# Matching the volume per atom of CaCN2 (R-3m) to a goal through the share of Ca replaced by Cd

At what share of Ca replaced by Cd does the volume per atom of CaCN2 (R-3m) come to 14.59 Å³, within 0.05 Å³? Calculations with rev-vdW-DF2 in CP2K 2026.2 answer this. The available settings are limited to 0, 33.3, 66.7 and 100 %.

The first run, at 66.7 %, gives 13.86 Å³. Too low so far. To see which way the value moves, we make a second run at 33.3 %, which gives 14.22 Å³. Still short of the target, though closer. Going further, to 0 %, we obtain 14.62 Å³. The result is close enough to the target, so we are done after three runs. To hit 14.59 Å³ exactly, interpolation between the runs suggests a setting of about 2.5 %.